The question here is what biaxial strain in the (100) plane brings the strain normal to the plane of SnPb (F222) to -0.7 %, to within 0.1 %. Calculations with PET-MAD-S 1.6 in UPET answer it. The runs are limited to the following settings: -1, -0.5, +0.5 and +1 %.

At -0.5 % the result is 0.3 %. A crystal that is stretched in a plane usually gets thinner across it. Given that the value is too high, +0.5 % is the sensible next setting, and it gives -0.4 %. A straight line through the last two runs reaches the target at about +0.93 %. The nearest available setting is +1 %, which gives -0.7 %. Good enough. The search ends here, after three runs in total.